### Biaxial strain in the (0001) plane as a handle on the mean nearest-neighbour distance of VSnSe2S2 (P3m1)

Let's find, for VSnSe2S2 (P3m1), the biaxial strain in the (0001) plane at which the mean nearest-neighbour distance is 2.528 Å, allowing 0.001 Å either way. The calculations are done with PBE+D3(BJ) in VASP. Before guessing, remember that the setting can only be -1, 0, +1 and +2 %, because those are the runs we are able to do.

We start at +2 % and get 2.536 Å. Here is the reasoning. The value is too high, and stretching a crystal usually moves its atoms apart. Following that, we pick +1 % and get 2.528 Å. So we are within the tolerance of the target and can stop here.